Which of these 12 crystals that contain oxygen has a density of 7.31 g/cm³, within 0.10 g/cm³? We calculate the density one candidate at a time, using r2SCAN+D3(BJ) in the unnamed plane-wave code. For every candidate, the mean atomic mass is known in advance. It is given below.

```
candidate  structure  mean atomic mass (u)
HfTaSi2O8       C2/m                    45
Sc4Ti3O12        R-3                    27
ZnSn3O4         I4mm                    61
ZrTiO4          Pmma                    34
In2O3           R-3c                    56
Sc2GaInO6         R3                    37
La2MgTiO6        R-3                    45
Hf2SiGeO8      I-4m2                    49
H15C14SO         P-1                     7
LiTaO3           R3c                    47
Al2O3            R-3                    20
ZrO2            R-3m                    41
```

Earlier results on crystals that contain oxygen are used here. In that group, the density is mostly higher where the mean atomic mass is higher. La2MgTiO6 is calculated first and gives 6.17 g/cm³. Too low, so we look for a higher mean atomic mass. In2O3 has 56 u. It gives 7.29 g/cm³. In2O3 gives 7.29 g/cm³. This is within tolerance. Done in two runs.